To find which of 14 crystals that contain cadmium has a transverse speed of sound of 2.845 km/s within 0.040 km/s, calculations with PBEsol in the unnamed code were carried out candidate by candidate. The candidates are listed below together with their volume per atom, as determined in earlier calculations.

| candidate | volume per atom (Å³) |
|---|---|
| Mg2ZnCdO4 (P-4m2) | 12.803 |
| Ca3La3CdPb (R-3m) | 31.266 |
| Cd2SeS (R-3m) | 20.944 |
| MgZnCd2O4 (P-4m2) | 13.812 |
| Zn4CdTeSe4 (R3m) | 24.470 |
| BaCd2P2 (P-3m1) | 24.678 |
| Cd6SeS5 (P-4m2) | 25.241 |
| SrCd2O3 (Immm) | 14.713 |
| Mg2Zn2CdTe5 (I-4m2) | 31.266 |
| GaCd2AgSe3S (Cm) | 25.265 |
| MgCdSe2 (P-3m1) | 21.496 |
| CdCu2PbTeS3 (Cm) | 23.472 |
| MnCdC2O6 (R-3) | 10.700 |
| CdCu2SiSeO3 (Cm) | 13.700 |

In the search, use was made of the tendency, seen in earlier results for crystals that contain cadmium, of a larger volume per atom to go mostly with a lower transverse speed of sound.

A value of 2.369 km/s was obtained for the first candidate, SrCd2O3. A crystal with a smaller volume per atom was needed after this low value, and MnCdC2O6, at 10.700 Å³, was calculated, giving 2.977 km/s. The two most recent results, joined by a straight line, point to a volume per atom of roughly 11.571 Å³. Mg2ZnCdO4, with 12.803 Å³, is the nearest remaining candidate, and its calculation gave 2.694 km/s. The search for a crystal with a target of 2.845 km/s ended without success. It was inferred from the results and from the guiding rule that the volume per atom of such a crystal should lie between 10.700 Å³ and 12.803 Å³. No untried candidate was available in this range, and the closest result recorded was MnCdC2O6's, at 2.977 km/s.